For Al2GaN3 (P3m1), we look for the biaxial strain in the (0001) plane that brings the mean nearest-neighbour distance to 1.8901 Å, allowing a tolerance of 0.0010 Å. Each run is a PET-OMAD-S+D3(BJ) calculation in UPET. For this question, results are available only for -3, -2, -1 and 0 %.

The first run, at -3 %, gives 1.8651 Å. The result is too low. Physics helps with the next choice here: stretching a crystal usually moves its atoms apart. Following this, we move to -1 %, which gives 1.8834 Å. Fitting a straight line to the last two points, we expect the target at roughly -0.3 %. The closest available choice, 0 %, yields 1.8902 Å. Since this falls within the tolerance, the search ends after three runs.